Calculations with PBEsol in Quantum ESPRESSO 7.5 tell us at which biaxial strain in its plane the ionisation energy of MoO3 (single layer) equals 8.394 eV within 0.010 eV. Only the settings -1.2, 0, +1.2 and +2.4 % are available for a run, and the search stays within them.

The search begins at 0 %, which gives 8.470 eV. We need a second point, because the value is too high and one run does not show the way. At +2.4 % we get 8.614 eV.

From a straight line through the last two points, the target lies at about -1.3 %. The nearest setting, -1.2 %, gives 8.398 eV. With 8.398 eV at -1.2 %, the result lies close enough to 8.394 eV, and the search ends after three runs.